## Searching crystals that contain tantalum for the desired formation energy

The aim here is to find which of 11 crystals that contain tantalum has a formation energy of −1.012 eV/atom within 0.100 eV/atom, calculating the formation energy with PBE in VASP 6.6.1 for one candidate at a time. Previous calculations supply the mean nearest-neighbour distance for all candidates, listed in the table that follows.

| candidate | mean nearest-neighbour distance (Å) |
|---|---|
| Ta2W4CN5 (P3m1) | 2.20 |
| HfTa4NbC2N4 (P3m1) | 2.23 |
| YTaO4 (Cmmm) | 2.04 |
| YScTaNbO8 (C2) | 1.96 |
| HfTaNbVO8 (Cmm2) | 2.01 |
| TaWMoP3 (P3m1) | 2.48 |
| Ta5CrN6 (P-31m) | 2.20 |
| ZrTaSi2 (Pmmn) | 2.64 |
| TiTaCN (P4/mmm) | 2.19 |
| Sc2TaNbAgAu (Cm) | 2.96 |
| Ta4AsBr (P4mm) | 2.80 |

Since earlier results for crystals that contain tantalum mostly pair a larger mean nearest-neighbour distance with a higher formation energy, candidates were chosen with this in mind. Starting with Ta4AsBr, the calculation yields −0.196 eV/atom. Being too high, the result leads to ZrTaSi2, a candidate with a smaller mean nearest-neighbour distance of 2.64 Å. Its calculation gives −0.404 eV/atom. A linear estimate based on the last two results suggests a mean nearest-neighbour distance of about 2.17 Å. The nearest remaining candidate is TiTaCN, at 2.19 Å, with a result of −1.073 eV/atom. The value is close enough to −1.012 eV/atom to identify this crystal as the one sought, after three runs.